**Finding a crystal with the right minimum direct gap among crystals of space group Pm**

We have 13 crystals of space group Pm and want the one whose minimum direct gap is 1.79 eV, within 0.05 eV. Each candidate gets its own rVV10 calculation in the unnamed code, one after another.

To start with, this is the volume per atom of each candidate from earlier calculations:

| candidate | volume per atom (Å³) |
|---|---|
| GeSnTeSe | 29.6 |
| Y2Bi2Te3S3 | 30.9 |
| Mo4Te7Se | 26.0 |
| Ge4Se3S | 24.4 |
| Ge2SeS | 23.4 |
| Ge4TeSe2S | 25.8 |
| W4Te7Se | 26.0 |
| Au2C2SN2O | 18.1 |
| HfTiO6 | 11.1 |
| Ge4Te2SeS | 27.1 |
| Zn3SnTeSe3 | 27.6 |
| Pb4Te2SeS | 33.3 |
| Ge2Sn2Se3S | 26.2 |

For crystals of space group Pm, earlier results show that the volume per atom and the minimum direct gap mostly move in opposite directions, with a larger volume per atom going along with a smaller minimum direct gap, and that guides the search.

1. We start with Ge4Se3S, and its minimum direct gap comes out as 1.08 eV.
2. Since that is too low, Au2C2SN2O, with a smaller volume per atom of 18.1 Å³, is next. Result: 1.76 eV.

So the search stops here, since this crystal is the one we were after, found after two runs.